Target: a maximum gap near the Fermi level of 3.00 eV, within 0.09 eV. Candidates: 10 point defects in crystals that contain silicon. Method: HISS in the unnamed code, one calculation at a time.

From earlier calculations, the distance to the site's neighbours is known for every candidate. It is listed below.

```json
[
  {"candidate": "BaSi2", "crystal structure": "Pnma", "defect": "Mg-doped, cell of 24 atoms", "mean distance to neighbours (Å)": 2.67},
  {"candidate": "MgSiO3", "crystal structure": "Cmcm", "defect": "B-doped, cell of 60 atoms", "mean distance to neighbours (Å)": 1.95},
  {"candidate": "TiFe4Si3", "crystal structure": "P4/mmm", "defect": "Sn-doped, cell of 32 atoms", "mean distance to neighbours (Å)": 2.44},
  {"candidate": "Si3N4", "crystal structure": "P6_3/m", "defect": "Pd-doped, cell of 42 atoms", "mean distance to neighbours (Å)": 1.96},
  {"candidate": "SiS2", "crystal structure": "–", "defect": "4.17% Ga, sheet", "mean distance to neighbours (Å)": 2.40},
  {"candidate": "SiC", "crystal structure": "P6_3mc", "defect": "Nb-doped, cell of 32 atoms", "mean distance to neighbours (Å)": 2.03},
  {"candidate": "CuAgHgSiSe4", "crystal structure": "I-4", "defect": "Zn-doped, cell of 32 atoms", "mean distance to neighbours (Å)": 2.54},
  {"candidate": "Ag2HgSiSe2S2", "crystal structure": "C2", "defect": "O-doped, cell of 32 atoms", "mean distance to neighbours (Å)": 1.58},
  {"candidate": "SiGe9", "crystal structure": "I-4", "defect": "Sn-doped, cell of 40 atoms", "mean distance to neighbours (Å)": 2.57},
  {"candidate": "WSi2", "crystal structure": "P6_222", "defect": "16.7% Sn", "mean distance to neighbours (Å)": 2.70}
]
```

In point defects in crystals that contain silicon, the maximum gap near the Fermi level is mostly smaller where the distance to the site's neighbours is larger. Earlier results show this, and we use it to choose. For Sn-doped TiFe4Si3, the first candidate, the calculation gives 1.62 eV. The last result is too low. So a crystal with a smaller distance to the site's neighbours is next: Nb-doped SiC, with 2.03 Å. It gives 2.71 eV. A straight line through the last two results puts the target at a distance to the site's neighbours of about 1.92 Å. Of the candidates left, B-doped MgSiO3 comes nearest, at 1.95 Å. It gives 5.06 eV. Linear estimate from the last two results: a distance to the site's neighbours of about 2.02 Å. The nearest remaining candidate is Pd-doped Si3N4 (1.96 Å). Result: 3.05 eV. The tolerance is met, so this is the crystal we wanted.